At what biaxial strain in the (0001) plane does the mean nearest-neighbour distance of Cs2In2Br3F3 (R3m) reach 2.535 Å, within 0.001 Å? Calculations with LDA in Quantum ESPRESSO 7.5 answer the question. Runs were possible at a fixed set of values, namely 0, +1.2, +2.4 and +3.6 %.

The search begins at +1.2 %, which gives 2.530 Å. The value stands too low at this point. Because stretching a crystal usually moves its atoms apart, the right move is clear. The search goes to +2.4 %. There it finds 2.536 Å. It lies within the tolerance of the target. No further run is needed.